One of 10 crystals that contain phosphorus with a band gap of 1.1 eV, within a tolerance of 0.1 eV, is sought. The candidates are calculated in turn with PBEsol, using Quantum ESPRESSO. Values of the mean atomic mass, known beforehand for every candidate, are collected in the following table.

<table>
<tr><th>candidate</th><th>structure</th><th>mean atomic mass (u)</th></tr>
<tr><td>Nb3AsP2</td><td>Cm</td><td>69.3</td></tr>
<tr><td>Al5As4P</td><td>Imm2</td><td>46.6</td></tr>
<tr><td>LiHgPO4</td><td>Pnma</td><td>43.2</td></tr>
<tr><td>Al2AsP</td><td>I-42d</td><td>40.0</td></tr>
<tr><td>Al2InP3</td><td>P3m1</td><td>43.6</td></tr>
<tr><td>B4PN3</td><td>P-43m</td><td>14.5</td></tr>
<tr><td>Ga2SbAs2P</td><td>I-4m2</td><td>73.7</td></tr>
<tr><td>AlInPBr</td><td>Pm</td><td>63.2</td></tr>
<tr><td>CuGePF</td><td>P4/mmm</td><td>46.5</td></tr>
<tr><td>Ga2In3As4P</td><td>R3m</td><td>81.5</td></tr>
</table>

The selection makes use of the observation, from earlier results for crystals that contain phosphorus, that a higher mean atomic mass is mostly accompanied by a smaller band gap. The search begins with CuGePF, and its band gap is found to be 0.0 eV. A crystal with a lower mean atomic mass is needed because the last value is too low. The choice falls on B4PN3 (mean atomic mass 14.5 u), which gives 1.5 eV. Since the value exceeds the target, a candidate with a higher mean atomic mass is chosen, namely Al2AsP (40.0 u). The calculation yields 1.4 eV. This result is too high, so a crystal with a higher mean atomic mass is taken next: Al2InP3, with a mean atomic mass of 43.6 u. It gives 1.2 eV. The target of 1.1 eV is met within the tolerance, and the search among the crystals ends here.